The density of WS2 (P6_3/mmc) should come to 7.930 g/cm³ (tolerance 0.008 g/cm³). The strain along [11-20] under uniaxial stress is varied, and each setting is calculated with GFN1-xTB in tblite 0.8.0. We can set up runs at 0, +1, +2 and +3 % and at no other setting.

Run 1, at 0 %, yields 8.038 g/cm³. So far the value is too high. Known from physics: stretching a crystal usually lowers its density. Next run uses +1 % and gives 7.983 g/cm³.

On a linear estimate the target lies at about +2.0 %. The closest setting that can be run is +2 %: 7.934 g/cm³. That is within the tolerance of the target, so the search stops here.

Below are the runs, in the order they were done.

| strain (%) | density (g/cm³) |
|---|---|
| 0 | 8.038 |
| 1 | 7.983 |
| 2 | 7.934 |